Task: among 13 films with (100) faces, find one with a band gap of 0.80 eV (tolerance 0.07 eV). Method: PBE, in VASP, one candidate per run.

Mean nearest-neighbour distance of the candidates, from earlier calculations:

```
candidate         crystal structure                     film  mean nearest-neighbour distance (Å)
Co4Ir(100)                     C2/m                    3.6 Å                                 2.40
Al4NiCu(100)                      –  13 Å, Ni at the surface                                 2.55
Ta3Nb2W5(100)                     –   8 Å, Nb at the surface                                 2.69
AlIn2N3(100)                 Cmc2_1                   10.3 Å                                 1.98
Cd3Hg2Te4Se(100)              I-4m2                    4.6 Å                                 2.74
CuBiSeO(100)                 P4/nmm                    7.9 Å                                 2.29
GeO2(100)                    rutile                    8.9 Å                                 1.87
Cs2PdI2F4(100)                 C2/m                   13.3 Å                                 2.39
PtBi2(100)                   I4/mmm                    6.8 Å                                 2.80
TaNbP2(100)                    Imm2                   10.0 Å                                 2.50
Y2Si3N4O3(100)              P-42_1m                   11.5 Å                                 1.76
LiBeAs(100)                  P4/nmm                   11.3 Å                                 2.38
TiTaRu2(100)                   Pmma                    6.7 Å                                 2.64
```

Among films with (100) faces, a larger mean nearest-neighbour distance has mostly gone with a smaller band gap in earlier results. The choice of candidate follows this trend. Starting with PtBi2(100), the band gap comes out as 0.00 eV. The result falls short of the target. Next: Co4Ir(100), whose mean nearest-neighbour distance is smaller (2.40 Å). Result: 0.00 eV. Too low. Next candidate, smaller in mean nearest-neighbour distance: AlIn2N3(100) (1.98 Å), with 0.78 eV. This crystal is the one sought, and the search ends.